The question addressed here is which of 12 crystals of space group C2/m reaches a bulk modulus of 284 GPa, allowing a deviation of 6 GPa. Candidates were calculated singly with MACE-MPA-0 in MACE.

The volume per atom of each candidate is known from earlier calculations and is listed in the table below.

\begin{tabular}{lr}
\hline
candidate & volume per atom (Å³) \\
\hline
Zn2Al5 & 16.2 \\
YScN2 & 13.2 \\
TaNb4N5 & 11.1 \\
Ta2NbAlCo8 & 12.4 \\
Ta2S5 & 30.5 \\
TaNbAl6 & 15.3 \\
Co6Pd & 11.7 \\
LaMg2TaO6 & 13.9 \\
Al2GaAg3O6 & 11.8 \\
Co3Pt2 & 13.1 \\
Mg2Zn2SiGeS8 & 19.5 \\
Ti2W3 & 16.1 \\
\hline
\end{tabular}

The selection is guided by earlier results for crystals of space group C2/m: in these, a larger volume per atom mostly goes with a lower bulk modulus. The value obtained for Ti2W3, the starting candidate, is 210 GPa. The value lies below the target. TaNb4N5, whose volume per atom is smaller at 11.1 Å³, is therefore calculated next and gives 288 GPa. This is the crystal that was looked for, and the search concludes after two runs.